We want the biaxial strain in the (0001) plane at which the density of CrCuS2 (R3m) comes to 4.77 g/cm³, give or take 0.01 g/cm³. Calculations with PBEsol in Quantum ESPRESSO should tell us. The settings available for runs are 0, +1, +2 and +3 %, and only those.

We start at +3 % and get 4.58 g/cm³. So far the result is too low. We know that stretching a crystal usually lowers its density, so that points to +1 % as the next setting. It gives 4.70 g/cm³. The straight line through the two most recent runs hits the target around −0.2 %. At 0 %, the nearest available setting, we get 4.77 g/cm³. That result is within the tolerance, which wraps up the search after three runs.